The volume per atom of TaVCu6Se8 (P-4m2) as a function of biaxial strain in the (001) plane

This search seeks the biaxial strain in the (001) plane for which TaVCu6Se8 (P-4m2) has a volume per atom of 20.8 Å³, with a tolerance of 0.1 Å³. Each run is a PBEsol calculation performed in VASP 6.6.1. Calculations are available only at the following settings: -2, -1, 0, +1 and +2 %.

At 0 %, the initial calculation yields 21.5 Å³. The result up to this point is too high. Given that stretching a crystal usually gives it more volume, the setting −2 % is examined next. It gives 20.8 Å³. This is within the tolerance around the target, and no further runs are needed. The search required two runs in total.